Effect of biaxial strain in the (001) plane on the Fermi velocity of MgAg3 (Cu3Au type)

Target: a Fermi velocity of 12.56 ×10⁵ m/s for MgAg3 (Cu3Au type), within 0.05 ×10⁵ m/s. Setting varied: biaxial strain in the (001) plane. Method: PBEsol in VASP. Values are available at -2.4, -1.6, -0.8 and 0 %. Other settings have no entries.

We start at -1.6 %. This gives 12.08 ×10⁵ m/s.

Too low. A single run gives no direction, so we try 0 %. The result is 12.66 ×10⁵ m/s.

Since the target lies between the runs at -1.6 % and 0 %, we try -0.8 %. The result is 12.41 ×10⁵ m/s.

The results for -0.8 % and 0 % lie on either side of 12.56 ×10⁵ m/s. No setting lies between them. Neither result is within the tolerance. The best one is 0 %, which gives 12.66 ×10⁵ m/s. A straight line gives about -0.32 % for the target.